The strain along [100] under uniaxial stress required for SrPt2As2 (P4/nmm) to have a volume per atom of 20.10 Å³, within a tolerance of 0.01 Å³, is found through a series of PET-MAD-S 1.6 calculations in UPET. Runs can be carried out at -1.5, -0.75, 0, +0.75 and +1.5 %, and at no other setting.

At 0 %, the initial run gives 20.04 Å³.

The value obtained so far is too low. Since stretching a crystal usually gives it more volume, the next run uses +0.75 %, which gives 20.10 Å³.

This value lies within the tolerance of the target, so the search stops here.